### Finding the biaxial strain in the (001) plane that gives Nb2CN (C2/m) a chosen density

At which biaxial strain in the (001) plane does the density of Nb2CN (C2/m) reach 8.099 g/cm³, within 0.020 g/cm³? Calculations with PBE in VASP 6.6.1 answer this. We are restricted to the settings -4.5, -3, -1.5 and 0 %, since these are the only ones for which calculations can be run.

Starting at 0 %, we find 7.950 g/cm³. The value so far is too low. Since stretching a crystal usually lowers its density, the next setting lies on the side that corrects this, and it is -1.5 %. It gives 8.106 g/cm³. This is close enough to the target, and no further run is needed.